## Tuning the lattice parameter a of NaI (rock salt) through the share of I replaced by Br

To find the share of I replaced by Br that gives NaI (rock salt) a lattice parameter a of 6.3900 Å (within 0.0200 Å), I ran VASP with PBEsol at several settings. Keep in mind that the settings are limited to 0, 25, 50, 75 and 100 %.

I began with a run at 50 %. It came out at 6.1799 Å. The value was too low. With one point I didn't know the direction, so I tried 25 %. That gave 6.2928 Å.

A straight line through the two latest results hits the target near 3 %. The nearest setting is 0 %, and there the result was 6.3937 Å. This lies within the tolerance of the target. The search took three runs.